Finding the strain along [001] under uniaxial stress that gives NaMgAs (P4/nmm) the wanted mean nearest-neighbour distance

So here's the problem: for NaMgAs (P4/nmm), what strain along [001] under uniaxial stress gives a mean nearest-neighbour distance of 2.7813 Å, to within 0.0020 Å? We'll work it out with PBE calculations in VASP. Runs exist for -1.5, -0.75, 0, +0.75 and +1.5 %. Those are the only settings we can pick from.

The first run, at 0 %, gives 2.7995 Å.

The value so far is too high. We know that stretching a crystal usually moves its atoms apart, so the next setting should lie on the side that corrects this. That points to -0.75 %, which gives 2.7903 Å.

Using a straight line through the two latest runs, we'd expect the target at about -1.48 %. We run the nearest setting, -1.5 %, and get 2.7814 Å.

That is within the tolerance, so the search ends here, after three runs.